### Following the in-plane stress of SrZrAg2Sn2 (R3m) as the biaxial strain in the (0001) plane changes, up to the target value

Using MACE-MPA-0 in MACE, we look for the biaxial strain in the (0001) plane that brings the in-plane stress of SrZrAg2Sn2 (R3m) to 1.4 GPa, within 0.2 GPa. Keep in mind, though, that runs are possible at -1.6, -0.8, +0.8 and +1.6 % and nowhere in between.

The first run is at −1.6 %, and it comes out at −1.6 GPa. What we have so far is too low. Physics helps here: more stretching needs more tensile stress. Following that, the next setting is −0.8 %, and it gives −0.8 GPa. The linear estimate from the last two runs is about +1.40 %. We take +1.6 %, as close as we can get, which gives 1.5 GPa. That result is within the tolerance, and the search ends.